The task is to find the biaxial strain in the (0001) plane at which WSeS (P-6m2) has a volume per atom of 18.047 Å³, within 0.060 Å³, using GFN1-xTB in tblite. Calculations are available only at the following settings: -1, 0, +1 and +2 %.

A first run is made at 0 %. It gives 17.852 Å³.

Because stretching a crystal usually gives it more volume and the value so far is too low, +2 % is the setting to try next. It gives 18.471 Å³.

A straight line through the last two runs reaches the target at about +0.6 %. The nearest available setting, +1 %, gives 18.165 Å³.

Between the adjacent settings 0 % and +1 % the result passes through 18.047 Å³, but neither setting gives a value within the tolerance. The best available choice is +1 %, at 18.165 Å³. The target would be reached at about +0.6 % on a straight line between the two results.

The following table gives every run in order of execution.

```
strain (%)	volume per atom (Å³)
0	17.852
2	18.471
1	18.165
```